## Volume per atom of Ga4SeS3 (P3m1) as a function of biaxial strain in the (0001) plane

Calculations with PET-MAD-S 1.6+D3(BJ) in UPET 0.3.1 were used to find the biaxial strain in the (0001) plane that brings the volume per atom of Ga4SeS3 (P3m1) to 21.576 Å³ within 0.050 Å³. Calculations are available only at -1.6, -0.8, 0, +0.8 and +1.6 %.

A first run was made at 0 %. It gives 22.113 Å³. The result is too high. The side of the next step is fixed by the fact that stretching a crystal usually gives it more volume, and the run at −0.8 % gave 21.858 Å³.

From a straight line through the previous two runs, the target is expected at about −1.68 %. The next run was therefore made at −1.6 % and gives 21.584 Å³. The deviation from the target of 21.576 Å³ is within the tolerance, and the search ends after three runs.

Table of all runs, in order of execution:

| strain (%) | volume per atom (Å³) |
|---|---|
| 0 | 22.113 |
| −0.8 | 21.858 |
| −1.6 | 21.584 |